This section describes a search: at which share of As replaced by P does the volume per atom of AlInSbAs (R3m) come to 29.074 Å³, within 0.080 Å³? The calculations were done with PBE, using VASP. Only the settings 0, 25, 50, 75 and 100 % can be computed, and the search is restricted to these values.

Our starting point is 75 %, which gives 28.624 Å³. This is too low, and one run does not tell us which way to go, so a second run is made at 50 %. It gives 29.047 Å³. Since this is within the tolerance, we stop here.